From a set of 16 crystals of two elements, a crystal with a density of 6.10 g/cm³, within 0.30 g/cm³, is to be found by successive rVV10 calculations with Quantum ESPRESSO.

The candidates are listed below together with their known mean atomic masses.

```
candidate  structure  mean atomic mass (u)
Y4Te3           R-3m                 105.5
WTe2        P6_3/mmc                 146.3
BP              R-3m                  20.9
BN          P6_3/mmc                  12.4
Hf3Te2        I4/mmm                 158.1
MoTe2          P-6m2                 117.0
HgS           P6_3mc                 116.3
ZrTe2           Pa-3                 115.5
SnS2       CdI2 type                  60.9
ScN        rock salt                  29.5
MoSe2            R3m                  84.6
LaBi       rock salt                 173.9
SnO           Pmn2_1                  67.4
BeCl2           Ibam                  26.6
PbSe            Cmcm                 143.1
GeP             C2/m                  51.8
```

Among crystals of two elements, a higher density has mostly been found together with a higher mean atomic mass in earlier work. The selection is guided accordingly.

The first candidate, BeCl2, yields a density of 2.06 g/cm³. The value falls short of the target, so a candidate with a higher mean atomic mass is chosen. For ZrTe2 (115.5 u), 6.16 g/cm³ is obtained. With this value, the target of 6.10 g/cm³ is reached, and this crystal was taken as the answer after two runs.